## Volume per atom of In2Ag2Au (Aea2) as a function of pressure

Problem: find the pressure for which the volume per atom of In2Ag2Au (Aea2) equals 20.4 Å³ within a tolerance of 0.1 Å³. Calculations use r2SCAN in VASP 6.6.1. Consider only 0, 2, 4 and 8 GPa, since runs at any other setting are not possible here.

Start with 0 GPa. The result is 21.4 Å³. The value so far is too high. Since pressure lowers the volume per atom, the next setting is 4 GPa. It gives 20.3 Å³. This meets the target of 20.4 Å³ within the tolerance. The search ends after two runs.